This part records a search among 11 crystals of space group Cm for a band gap of 1.72 eV, within 0.07 eV. Each candidate was calculated on its own with LDA in SIESTA. All structures come from an earlier relaxation with r2SCAN, and I used them as they were.

Here are the candidates with their mean atomic mass, which I had before the search.

```
candidate   mean atomic mass (u)
YSc2GaN4                   38.07
AlGa4InN6                  42.06
TaV3B4                     47.13
Ge11Sn3                    82.50
ZrHfN2O                    62.75
Cu4GeSnTe6                100.93
Mg2GePbO4                  49.05
Al3In2BN6                  33.79
Cd6TeSeS4                  84.11
BaSrP2O6                   38.29
AlIn3AsP3                  67.41
```

Among crystals of space group Cm, the earlier calculations mostly pair a higher mean atomic mass with a smaller band gap. I applied this rule only to crystals of space group Cm when choosing the next candidate.

For the first candidate, BaSrP2O6, I obtained 0.60 eV. The result was below the target, so the next run was Al3In2BN6, with its lower mean atomic mass of 33.79 u. It gave 1.74 eV. Since this result is within the tolerance, I stopped here. This is the crystal the search was for.